**Setting the volume per atom of WO3 (ReO3 type) by varying the biaxial strain in the (111) plane**

Which biaxial strain in the (111) plane gives WO3 (ReO3 type) a volume per atom of 13.942 Å³, allowing 0.020 Å³? The answer comes from calculations with PBEsol, run in VASP. Runs can only be done at 0, +1.2, +2.4 and +3.6 %. Nothing in between is available.

The search begins at 0 %, with a result of 13.807 Å³. So far the result is too low. It is known that stretching a crystal usually gives it more volume. This points to +2.4 % as the next setting, and it gives 14.070 Å³. The linear estimate from the last two runs puts the target near +1.2 %. We run at +1.2 %, the closest setting, and obtain 13.940 Å³. The target of 13.942 Å³ is met within the tolerance, and the search finishes after three runs.